Candidates from a set of 9 crystals of space group Cm are calculated in turn, with PET-OMAD-S in UPET 0.3.1, until one has a mean nearest-neighbour distance within 0.0200 Å of 2.6068 Å. The table gives the known mean atomic mass for every candidate.

| candidate | mean atomic mass (u) |
|---|---|
| Al4Ga2Sb3As3 | 70 |
| Al4Sb3P | 63 |
| AlGa4SbAs4 | 73 |
| LuAlGa2O6 | 44 |
| Si2GeSn3C6 | 46 |
| Ga2AsN | 57 |
| W2Si3Ge | 87 |
| AlIn2SbAs2 | 88 |
| Al4SbAsP2 | 46 |

Earlier results for crystals of space group Cm show that those with a higher mean atomic mass mostly have a larger mean nearest-neighbour distance. This guides the choice.

Starting with Al4Sb3P, the result is 2.5241 Å. To raise the value, a candidate with a higher mean atomic mass is taken: Al4Ga2Sb3As3, at 70 u. The result is 2.5065 Å. Contrary to the expected tendency, Al4Ga2Sb3As3 lies further from the target than before. The mean atomic mass alone does not decide the outcome, and the search goes on. Since the value is too low, the search moves to a higher mean atomic mass. AlGa4SbAs4, with 73 u, gives 2.4708 Å. The rule of thumb fails for AlGa4SbAs4, whose result moved away from the target. The mean atomic mass is therefore only a partial guide, and the search continues. To raise the value, a candidate with a higher mean atomic mass is taken: W2Si3Ge, at 87 u. The result is 2.5989 Å. This crystal fulfils the condition. The search ends after four runs.